The task is to find, among 11 crystals that contain phosphorus, one whose minimum direct gap is 0.689 eV, within 0.060 eV. Candidates are calculated one after another with HSE06 in VASP. These calculations start from structures that had already been relaxed with r2SCAN. For each candidate, the mean atomic mass is known in advance:

```
candidate   structure  mean atomic mass (u)
BaZn2AsP         P4mm                  74.8
In2BP3           P3m1                  55.6
In3AsP2         I-4m2                  80.2
Al5SbAs3P          Cm                  51.2
AlIn2As2P       I-4m2                  72.9
In4SbAsP2       I-42m                  89.7
Al6SbP5          P3m1                  36.5
In5SbAs3P          Cm                  95.2
GaAlP2          I-42d                  39.7
SrAl2P2      P6_3/mmc                  40.7
Ga5SbAs2P2       Imm2                  68.2
```

The choice is guided by earlier results for crystals that contain phosphorus, where a higher mean atomic mass mostly went along with a smaller minimum direct gap.

The calculation for Al5SbAs3P, our first candidate, gives a minimum direct gap of 1.854 eV. The value is above the target. A higher mean atomic mass is therefore sought, and In4SbAsP2 (89.7 u) is calculated next, giving 0.615 eV. The result is below the target, which points to a crystal with a lower mean atomic mass. For BaZn2AsP, with a mean atomic mass of 74.8 u, the value obtained is 0.714 eV. That matches the target within the tolerance. This crystal is the one we were looking for.